A search of crystals that contain oxygen for a target band gap

In this example we ask which of 12 crystals that contain oxygen has a band gap of 4.0 eV, within 0.1 eV. The band gap is calculated for one candidate at a time, using LDA in CP2K. Before we begin, it is helpful to see the formation energy of each candidate. The values in the table come from earlier calculations.

\begin{tabular}{lrr}
\hline
candidate & structure & formation energy (eV/atom) \\
\hline
CdSnO3 & Pnma & -1.5843 \\
ZrO2 & C2/m & -3.7012 \\
BiSbP2O8 & Pm & -2.0677 \\
KYCu2O4 & Amm2 & -1.7547 \\
MgScGaO4 & Imma & -2.9481 \\
Na3SeO4F & I4/mcm & -1.7074 \\
YScAl2O6 & P-3m1 & -3.6022 \\
ScAlCu2O4 & P2/m & -2.4375 \\
LaInO3 & Pnma & -2.7593 \\
ZrTiPb2O6 & I4mm & -2.6556 \\
Zn2AlAgS3O & Cm & -1.0937 \\
SiGeSn6O16 & Immm & -1.9834 \\
\hline
\end{tabular}

Within crystals that contain oxygen, earlier results show that the band gap is mostly smaller when the formation energy is higher. This observation guides the choice that follows.

The first candidate is KYCu2O4, with a calculated band gap of 0.0 eV. Because this is too low, the next run is for ZrO2, a crystal with a lower formation energy (-3.7012 eV/atom). It yields 4.4 eV. From a straight line through the last two results we estimate a formation energy of about -3.5242 eV/atom. The best match among the remaining crystals is YScAl2O6 (-3.6022 eV/atom), for which we find 4.1 eV. Since the value lies within the tolerance, this is the crystal we set out to find. In total the search required three runs.